**Tuning the density of BaSnO3 (cubic perovskite) by biaxial strain in the (111) plane**

We search for the biaxial strain in the (111) plane that brings the density of BaSnO3 (cubic perovskite) to 7.26 g/cm³ ± 0.01 g/cm³, using r2SCAN in the unnamed code. No settings other than -3, -2, -1 and 0 % can be run.

The search begins at 0 %, with a result of 7.16 g/cm³.

The search moves to -1 %, because the value is too low and stretching a crystal usually lowers its density. The result there is 7.26 g/cm³. This meets the target within the tolerance, which ends the search.